This exercise finds the biaxial strain in the (0001) plane giving Al4NiPt3 (R3) a maximum zone-centre phonon frequency without LO shift of 361.76 cm⁻¹, within 0.80 cm⁻¹. All runs are PBEsol calculations in the unnamed code. The calculations can be set up for the following settings and no others: -0.5, 0, +0.5 and +1 %.

The first run, at 0 %, gives 372.18 cm⁻¹. Too high, but a single point does not tell the direction. The second run, at −0.5 %, gives 377.53 cm⁻¹. The last two runs define a line that meets the target near +0.97 %. Running at +1 %, the nearest setting, gives 361.64 cm⁻¹. This falls within the tolerance. The search is complete after three runs.